The task is to find the biaxial strain in the (10-10) plane at which Zr (hcp) has an in-plane stress of -3.2 GPa, within 0.4 GPa. The runs use PBE in GPAW 26.7.0. Runs can be done only at -3, -1.5, +1.5 and +3 %.

To begin, +1.5 % is tried, giving 2.4 GPa. Next step: -3 %, chosen because the value is too high and more stretching needs more tensile stress. This run gives -4.4 GPa. The runs at -3 % and +1.5 % bracket the target. A run at -1.5 %, between them, gives -2.2 GPa. Conclusion: no setting meets the target. -3 % and -1.5 % are neighbours, and the target of -3.2 GPa falls between their results without either coming within the tolerance. Closest is -1.5 % at -2.2 GPa, and linear interpolation puts the target near -2.2 %.